Our target is a volume per atom of 16.570 Å³ for Nb3Si (Pm-3n), within 0.009 Å³. We vary the strain along [001] under uniaxial stress and calculate each setting with r2SCAN in GPAW. The answer has to come from a fixed set of settings, because runs are possible only at 0, +0.8, +1.6 and +2.4 %.

A first calculation at 0 % gives 16.552 Å³.

So far the result is too low. We know that stretching a crystal usually gives it more volume. This points us to +0.8 %, and the run there gives 16.598 Å³. No available setting meets the tolerance. The target of 16.570 Å³ falls between 0 % and +0.8 %, of which 0 % comes closer with 16.552 Å³. Interpolating linearly between them, we expect the target at roughly +0.31 %.